Searching films with (11-20) faces for a chosen surface energy

To find a crystal with a surface energy of 4.0 J/m², within 0.1 J/m², among 10 films with (11-20) faces, we calculate the surface energy of the candidates one by one, with PET-OMAD-S in UPET 0.3.1. The table below gives the mean nearest-neighbour distance of the candidates, as found in earlier calculations.

```
candidate	crystal structure	film	mean nearest-neighbour distance (Å)
TiTaC2(11-20)	R-3m	4.6 Å	2.12
BaAgBi(11-20)	P6_3/mmc	9.8 Å	3.00
Sc3InN4(11-20)	R-3m	4.9 Å	2.16
ZnCdSe2(11-20)	P3m1	10.5 Å	2.46
YInN2(11-20)	R-3m	5.2 Å	2.24
In2PN(11-20)	P3m1	3.8 Å	2.15
GaInAs2(11-20)	P3m1	10.4 Å	2.50
AlInP2(11-20)	P3m1	8.0 Å	2.38
MgCdS2(11-20)	P3m1	8.2 Å	2.42
Ga2SbP(11-20)	R3m	8.3 Å	2.42
```

For films with (11-20) faces, earlier results suggest that where the mean nearest-neighbour distance is larger, the surface energy is mostly lower. That points us toward the next candidate.

Our first choice is MgCdS2(11-20). The result is 0.5 J/m².

The value falls short, so we go to TiTaC2(11-20), whose mean nearest-neighbour distance of 2.12 Å is smaller. We obtain 4.0 J/m².

This crystal satisfies the requirement, and we can stop after two runs.